### Screening crystals that contain oxygen by band gap

Search among 12 crystals that contain oxygen for a band gap of 4.90 eV, within 0.20 eV. Each candidate is calculated separately with SCAN, using VASP. The geometries come from an earlier relaxation with PBEsol. Known in advance for every candidate: the mean atomic mass.

| candidate | structure | mean atomic mass (u) |
|---|---|---|
| TiSnO4 | Cmmm | 38.43 |
| Sr2ZrHfO6 | Amm2 | 54.09 |
| Zr3HfO8 | P-4m2 | 48.35 |
| ScAlO3 | R-3 | 23.99 |
| ZrHfO4 | I4_1/a | 55.62 |
| Sr2CoWO6 | Fm-3m | 51.40 |
| TiFe2BiO6 | R3 | 46.45 |
| Sc3GaO6 | R3 | 30.06 |
| BeO | wurtzite | 12.51 |
| Gd2CuO4 | I4/mmm | 63.15 |
| ZrSiO4 | P2 | 30.55 |
| RbTcO4 | I4_1/a | 41.08 |

Within crystals that contain oxygen, earlier results show that candidates with a higher mean atomic mass mostly have a smaller band gap. The next candidate is chosen accordingly.

The search begins with Sr2ZrHfO6, which gives 4.14 eV.

Too low. Next is a crystal with a lower mean atomic mass, namely Zr3HfO8 (48.35 u), which gives 4.67 eV.

A straight line through the last two results puts the target at a mean atomic mass of about 45.86 u. Of the remaining candidates, TiFe2BiO6 comes nearest (46.45 u). It gives 0.00 eV.

The result for TiFe2BiO6 moved away from the target, against the rule of thumb. The mean atomic mass is therefore not all that counts. The search continues. Since the value is below the target, we move to a lower mean atomic mass and take ScAlO3, whose mean atomic mass is 23.99 u. The result is 5.12 eV.

A line through the last two points meets the target at a mean atomic mass of about 24.96 u. Sc3GaO6, with 30.06 u, lies closest and yields 4.92 eV.

The tolerance is met, and the search ends with this crystal.